## Search over biaxial strain in the (11-20) plane for a set density of GeO2 (P3_221)

The question is which biaxial strain in the (11-20) plane brings the density of GeO2 (P3_221) to 3.99 g/cm³, within 0.01 g/cm³. Calculations with CHGNet 0.3.0 in the chgnet package answer it. The set of possible settings is limited to -0.75, 0, +0.75 and +1.5 %.

Run one is at 0 %. It gives 4.02 g/cm³. So far the result is too high. Since stretching a crystal usually lowers its density, the next setting is +0.75 %. It gave 3.99 g/cm³. This meets the target of 3.99 g/cm³ within the tolerance. The search stops after two runs.